Matching a target minimum direct gap within crystals that contain aluminium

Among 13 crystals that contain aluminium, one with a minimum direct gap of 2.503 eV is sought. The tolerance is 0.090 eV. Calculations use PBE+D3(BJ) in CP2K and cover one candidate per run. The following table gives the volume per atom of the candidates. These values come from earlier calculations.

```
candidate  structure  volume per atom (Å³)
GaAlN2           R3m                 11.04
Al4SbAs3         R3m                 24.42
AlInCdO4         R3m                 12.50
LiAlH4        I4_1/a                  8.21
Al4SbAs3        Pmm2                 24.30
AlGa2N3         P3m1                 11.25
AlB2SbP2        P3m1                 16.57
AlAs            Pa-3                 20.88
Al5Sb3AsP        R3m                 26.00
Al4As3P        I-42m                 22.16
Al2AsP        Pmn2_1                 21.51
AlB3As4        P-6m2                 19.84
AlInBAs3          Cm                 21.04
```

Earlier results for crystals that contain aluminium show a trend. Those with a larger volume per atom mostly have a smaller minimum direct gap. This guides the choice of candidates.

1. Run 1: AlB2SbP2. Result: 0.642 eV.
2. The value lies below the target. So the next candidate should have a smaller volume per atom. LiAlH4 is chosen, at 8.21 Å³. Its result is 3.970 eV.
3. The last two results define a straight line. It reaches the target near a volume per atom of 11.90 Å³. AlInCdO4 is the nearest candidate left, at 12.50 Å³. It gives 1.101 eV.
4. Linear estimate: volume per atom of about 10.40 Å³. Nearest remaining candidate: GaAlN2, at 11.04 Å³. Result: 2.652 eV.
5. The target should lie near a volume per atom of 11.18 Å³, by a straight line through the last two results. AlGa2N3 has 11.25 Å³, the nearest value left. The calculation gives 2.232 eV.

Outcome: no crystal found. Range expected for the volume per atom: 11.04 Å³ to 11.25 Å³. This range follows from the results so far and the search rule. No untried candidate lies within it. Closest result: 2.652 eV, obtained for GaAlN2. Runs made in total: five runs.